Finding the wanted density among crystals that contain sulfur

Among 17 crystals that contain sulfur, I look for one with a density of 2.745 g/cm³, within 0.200 g/cm³, calculating one candidate at a time with PBE in CP2K.

The table below lists the mean atomic mass of each candidate, which is already known.

```
candidate     structure  mean atomic mass (u)
Ga4Au4TeSe6S       Amm2                 106.3
Sn2TeS           P4/mmm                  99.3
HfSnS4               Pc                  70.9
Pb4TeSe2S          C2/m                 143.3
Rb2S3            Cmc2_1                  53.4
Sn8Te3Se3S2        Pmm2                 102.1
Zn4PbS5          I4/mmm                  62.9
Pb3Se2S           P-3m1                 135.3
Mg2PbSe2S         P-3m1                  74.3
HfSiS            P4/nmm                  79.5
Ba2HfTiS6         Fm-3m                  69.3
Zn4SeS3            Cmmm                  54.6
Na2HgS2          I4/mmm                  62.1
BaSr7Zn4S12          Pm                  58.2
LuS           rock salt                 103.5
Cd4Te3S           P-43m                 108.1
Lu2Y2SO5             C2                  64.0
```

For crystals that contain sulfur, earlier results show the mean atomic mass and the density mostly rising together. I use this to pick the next candidate.

First comes HfSiS. Its density is 7.942 g/cm³. That is too high, so I take a crystal with a lower mean atomic mass next: Rb2S3, whose mean atomic mass is 53.4 u. It gives 2.729 g/cm³. So the answer is Rb2S3, with 2.729 g/cm³.